Here it is shown how the biaxial strain in the (001) plane can be found at which the density of ZrVSiGe (Pmm2) equals 5.987 g/cm³ to within 0.009 g/cm³. Each run is a calculation with PBE in VASP. The choice of settings is limited, since a run can be set up only at -2.4, -1.2, 0, +1.2 and +2.4 %.

The first run is made at 0 %, and a value of 6.073 g/cm³ is obtained.

So far the result is too high. It is known that stretching a crystal usually lowers its density. Accordingly, +1.2 % is tried next, and 6.027 g/cm³ is obtained.

A straight line through the last two runs reaches the target at about +2.2 %. The nearest setting available is +2.4 %, where 5.984 g/cm³ is obtained.

This is within the tolerance, so the search is complete.